Sought is a crystal among 12 crystals that contain aluminium whose Debye temperature lies within 30.0 K of 567.1 K. Calculations use PBE+D3(BJ) in CP2K, one candidate after another.

Earlier calculations give the following values of volume per atom for the candidates.

| candidate | structure | volume per atom (Å³) |
|---|---|---|
| AlN | NiAs type | 8.4 |
| AlBSbN | R3m | 14.5 |
| AlN | wurtzite | 10.4 |
| AlInSbAs | Pmm2 | 28.8 |
| Al2SbAs | P3m1 | 26.0 |
| AlGaSbAs | R3m | 26.0 |
| Al4As3P | P-43m | 22.2 |
| AlN | zinc blende | 10.4 |
| AlP | rock salt | 15.7 |
| Al3AsP2 | P3m1 | 21.1 |
| AlIn2As3 | P3m1 | 26.6 |
| MgAlSe2I | P2/m | 27.2 |

Among crystals that contain aluminium, a larger volume per atom has mostly gone with a lower Debye temperature in earlier results, so the search uses this as a guide.

1. The search begins with AlGaSbAs, which gives 296.0 K.
2. To bring the value up, Al3AsP2 is taken next, since its volume per atom is smaller (21.1 Å³). The result is 482.9 K.
3. Below the target: a smaller volume per atom is needed, and AlP, at 15.7 Å³, gives 566.1 K.

This is the crystal that was looked for, so the search ends here.